Searching crystals that contain platinum for a chosen volume per atom

Candidate by candidate, PBE calculations in VASP test 12 crystals that contain platinum for a volume per atom within 0.300 Å³ of 13.329 Å³. For each candidate, the table lists the mean atomic mass, which is known beforehand.

```
candidate           mean atomic mass (u)
LaPt2B (P6_222)                   134.97
MnPtSb (I-4m2)                    123.93
DyLuPt2Bi2 (P-4m2)                190.93
AlInCu2Pt2 (P-6m2)                109.84
MnFeCo5Pt (Pmmm)                   75.07
Ni2CuPt (P-6m2)                    94.00
Co2Ni2PtSi3 (Pm)                   64.32
Pt6SiGe2 (P-6)                    149.31
Au3Pt (Cu3Au type)                196.50
Pt6SiGeSn (P-6)                   154.43
CrPtSe2 (P-3m1)                   101.25
Mn3Pt9B5 (Amm2)                   116.15
```

Earlier data on crystals that contain platinum suggest that the mean atomic mass and the volume per atom rise together: a higher mean atomic mass mostly comes with a larger volume per atom. The choice of candidates follows this.

For MnFeCo5Pt, the first candidate, the calculation returns 11.942 Å³. That is too low, so we pick a crystal with a higher mean atomic mass: CrPtSe2, with 101.25 u. It gives 18.388 Å³. A linear estimate places the target at a mean atomic mass of about 80.70 u. The candidate nearest to that is Ni2CuPt, at 94.00 u, and it gives 12.696 Å³. For a crystal that meets the target of 13.329 Å³, the results and the search rule call for a mean atomic mass from 94.00 u to 101.25 u. That is where the search stops, because no untried candidate falls in the range. The closest value so far, 12.696 Å³, belongs to Ni2CuPt.